Here is the question. Which of these 12 crystals that contain lanthanum has a Debye temperature of 521.22 K, within 10.00 K? We calculate the Debye temperature one candidate at a time, with CHGNet 0.3.0 in the chgnet package. First, the known values. Earlier calculations give each candidate's volume per atom, as listed here.

| candidate | structure | volume per atom (Å³) |
|---|---|---|
| LaP | rock salt | 27.15 |
| LaS | rock salt | 25.37 |
| La2CdNiO6 | R-3 | 12.92 |
| La2CoO4 | I4/mmm | 14.62 |
| K2La2V3O10 | I4/mmm | 13.32 |
| La2TiFeO6 | P4/mmm | 12.41 |
| La2ScFeO6 | P4/mmm | 12.96 |
| LaAs | rock salt | 28.95 |
| LaPrV2O6 | P4/mmm | 12.34 |
| La2AlFeO6 | P4/mmm | 11.66 |
| La2TiBiO6 | R3 | 15.97 |
| LaRh3B | Pm-3m | 15.79 |

Here is a rule of thumb for crystals that contain lanthanum. When the volume per atom is larger, the Debye temperature is mostly lower. Earlier results support this, and we use it to choose. The search begins with La2TiFeO6. Its Debye temperature is 436.93 K. The result is too low, so the next volume per atom should be smaller. La2AlFeO6 has 11.66 Å³. It gives 514.62 K. This is close enough to 521.22 K. So this crystal is the one we wanted.